**Tuning the volume per atom of TiSnTeS3 (P3m1) through the biaxial strain in the (0001) plane**

Which biaxial strain in the (0001) plane gives TiSnTeS3 (P3m1) a volume per atom of 22.763 Å³? A result within 0.020 Å³ counts as a hit. Runs are made with PBE+D3(BJ) in VASP 6.6.1. The runs are limited to -0.5, 0, +0.5 and +1 %.

The first run is at 0 %. It gives 22.451 Å³. The result so far is too low. We know that stretching a crystal usually gives it more volume. So the next run uses +0.5 %. It gives 22.605 Å³. The last two runs give a linear estimate of about +1.01 %. The nearest available setting is +1 %. There we get 22.760 Å³. The value lies within the tolerance. We stop after three runs.

Every run from this section appears in the following table. The rows follow the order of the runs.

| strain (%) | volume per atom (Å³) |
|---|---|
| 0 | 22.451 |
| 0.5 | 22.605 |
| 1 | 22.760 |